Task: find the strain along [110] under uniaxial stress at which the Fermi velocity of GaInSb2 (P4/mmm) reaches 8.490 ×10⁵ m/s, within 0.020 ×10⁵ m/s. Calculations use LDA in GPAW. The crystal structures were relaxed with r2SCAN beforehand. The search is confined to 0, +1, +2 and +3 %, since runs are possible at these settings only.

Starting at 0 %, the result is 8.746 ×10⁵ m/s. Setting +1 % was chosen next. The first run, at the end of the available range, had given a value above the target, which leaves only settings on one side. The run with +1 % gives 8.614 ×10⁵ m/s. A straight line through the last two runs reaches the target at about +1.9 %. The nearest available setting, +2 %, gives 8.490 ×10⁵ m/s. The search ends here, since the result is close enough to the target. Total: three runs.